Screening crystals of space group R3m by minimum optical phonon frequency

We search 9 crystals of space group R3m for one with a minimum optical phonon frequency of 156 cm⁻¹, within 3 cm⁻¹. Each candidate is calculated in turn with PET-MAD-S 1.6 in UPET. The table below lists the bulk modulus of each candidate, taken from earlier calculations.

| candidate | bulk modulus (GPa) |
|---|---|
| Si5Ge2C3 | 132.07 |
| InBSb2 | 53.04 |
| GeSn5C4 | 106.09 |
| Al3Ga2Sb2As3 | 59.45 |
| Y2PdPtBi2 | 91.12 |
| Ga3InSb2P2 | 58.46 |
| Ti2Si3C5 | 186.24 |
| ZrHf2AsC | 123.14 |
| TiMoCN | 276.80 |

The choice is guided by a trend seen in earlier results for crystals of space group R3m: a higher bulk modulus mostly means a higher minimum optical phonon frequency. The search begins with GeSn5C4. Its calculated minimum optical phonon frequency is 40 cm⁻¹. We need a higher value, so we choose TiMoCN with its higher bulk modulus of 276.80 GPa. It gives 156 cm⁻¹. TiMoCN gives 156 cm⁻¹, which meets the target. We needed two runs.